The search covers 11 crystals that contain aluminium, with a target band gap of 0.98 eV and a tolerance of 0.04 eV. The band gap of one candidate at a time is calculated with PBE+D3 in CP2K 2026.2.

Previously calculated values of mean nearest-neighbour distance are as follows.

```
candidate           mean nearest-neighbour distance (Å)
AlGaIn2Se6 (R3)                                   2.594
Al3In2Sb4As (Imm2)                                2.673
Al3Sb2As (P3m1)                                   2.577
GaAlN2 (P3m1)                                     1.913
Al2SbAs (P3m1)                                    2.535
AlInSbAs (Pm)                                     2.595
Al2GaBAs4 (Cm)                                    2.309
AlBP2 (Pmn2_1)                                    2.072
AlGa2InS6 (Cm)                                    2.375
AlIn4As5 (I-4m2)                                  2.612
InAlSb2 (R3m)                                     2.724
```

The choice of candidates follows a trend seen in earlier results for crystals that contain aluminium, where a larger mean nearest-neighbour distance mostly goes with a smaller band gap.

1. First, Al3Sb2As is calculated. Its band gap is 0.40 eV.
2. Too low. Moving to a smaller mean nearest-neighbour distance, the next candidate is AlGa2InS6 (2.375 Å), with a result of 1.00 eV.

The search ends here, since this crystal meets the target within the tolerance.